## Finding the biaxial strain in the (100) plane that gives Ni2Cu3 (C2/m) a desired density

The question addressed here is at which biaxial strain in the (100) plane the density of Ni2Cu3 (C2/m) reaches 9.24 g/cm³, within 0.01 g/cm³, and it is answered by PBEsol calculations in VASP 6.6.1. Calculations are available only at -0.75, 0, +0.75 and +1.5 %, so the answer can be given only in terms of these settings.

Starting at 0 %, the first run returns 9.39 g/cm³.

The present value is too high. Given that stretching a crystal usually lowers its density, the appropriate step is towards +1.5 %, and the run at that setting returned 9.24 g/cm³. The result is thus within the tolerance, which concludes the search after two runs.